Screening crystals of space group I-43d for a wanted elastic constant C44

Among 8 crystals of space group I-43d, one with an elastic constant C44 of 63.49 GPa (tolerance 4.00 GPa) is sought. Each candidate is calculated in turn with MACE-MPA-0 in MACE. Known mean nearest-neighbour distances of the candidates, from earlier calculations:

```
candidate  mean nearest-neighbour distance (Å)
In4Si3O12                                 1.75
La4Sn3                                    3.27
Si3N4                                     1.75
Sn3N4                                     2.07
La3Pd3As4                                 2.77
La3Au3As4                                 2.84
Ba4Sb3                                    3.53
Ge3N4                                     1.87
```

Guide: for crystals of space group I-43d, earlier results show a lower elastic constant C44 mostly where the mean nearest-neighbour distance is larger.

For Ge3N4, tried first, the elastic constant C44 comes out at 125.98 GPa. The result is too high. La3Pd3As4, with the larger mean nearest-neighbour distance of 2.77 Å, follows and gives 15.47 GPa. Below the target, so a smaller mean nearest-neighbour distance is needed: Sn3N4, at 2.07 Å, gives 65.49 GPa. This matches 63.49 GPa within the tolerance, so this crystal is the one looked for.